# Which biaxial strain in the (0001) plane yields the wanted minimum direct gap in ZrSiC2 (P3m1)

The goal is the biaxial strain in the (0001) plane at which ZrSiC2 (P3m1) has a minimum direct gap of 0.267 eV, to within 0.010 eV. Each run uses LDA in CP2K 2026.2. All crystal structures had been relaxed with r2SCAN before these calculations. The available settings are -0.75, 0, +0.75 and +1.5 %. No others can be computed.

The first run, at +1.5 %, gives 0.442 eV. The value from the first run is too high. That run used an extreme setting, so every remaining setting lies on one side. We try +0.75 % next and get 0.354 eV.

The linear estimate from the last two runs is about +0.01 %. We take 0 %, the nearest available, and obtain 0.267 eV. This is within the tolerance. The search ends.